Calculations with PBE in GPAW 26.7.0 are used to locate the biaxial strain in the (0001) plane at which SiGe6Sn5 (P31m) has a volume per atom of 29.09 Å³, within 0.10 Å³. Calculations are available only at -1, 0, +1 and +2 %.

The first run, at 0 %, gives 28.34 Å³. So far the value is too low. It is known that stretching a crystal usually gives it more volume. The next run accordingly used +1 % and obtained 28.79 Å³. A straight line through the previous two results crosses the target at about +1.7 %. Taking the nearest available setting, +2 %, yields 29.28 Å³. Between +1 % and +2 % no further setting is available, and neither of their results lies within the tolerance of the target value. The target, 29.09 Å³, would be reached at about +1.6 % on a straight line between them. The closest result is that of +2 %, 29.28 Å³.

The table that follows gives each run from the preceding description in chronological order.

<table>
<tr><th>strain (%)</th><th>volume per atom (Å³)</th></tr>
<tr><td>0</td><td>28.34</td></tr>
<tr><td>1</td><td>28.79</td></tr>
<tr><td>2</td><td>29.28</td></tr>
</table>